We asked at which strain along [001] under uniaxial stress the density of C (diamond) reaches 3.600 g/cm³, to within 0.004 g/cm³, and answered this with PBEsol calculations in Quantum ESPRESSO. Only the settings -3, -2, -1 and 0 % are accessible in these calculations.

Starting at 0 %, we obtain 3.544 g/cm³. Our value is too low. We know that stretching a crystal usually lowers its density, so the next setting to try is -1 %, and it yields 3.571 g/cm³. Fitting a straight line to the last two points gives an estimate of about -2.1 %. The next run is at the nearest available setting, -2 %, and gives 3.598 g/cm³. This is within the tolerance, so the search is complete.